In this search, the setting that changes is the biaxial strain in the (001) plane, and the goal is a minimum direct gap of 0.72 eV for CuSbS2 (Pnma), within 0.02 eV. All runs use PBE in VASP 6.6.1. The calculations can only be carried out at a fixed set of settings, namely -0.8, 0, +0.8 and +1.6 %.

The search opens at 0 %, with a result of 0.85 eV. Since the result lies above the target and one run says nothing about the trend, a second run follows at +0.8 %. The result is 0.77 eV. If the result changed in a straight line, the target would lie at about +1.30 %. The run at +1.6 %, the nearest available setting, gives 0.69 eV. Two adjacent settings, +0.8 % and +1.6 %, produce results on opposite sides of 0.72 eV, but both are too far from it to count. The search therefore finds no suitable setting. The closest result belongs to +1.6 %, at 0.69 eV, and linear interpolation between the two puts the target near +1.30 %.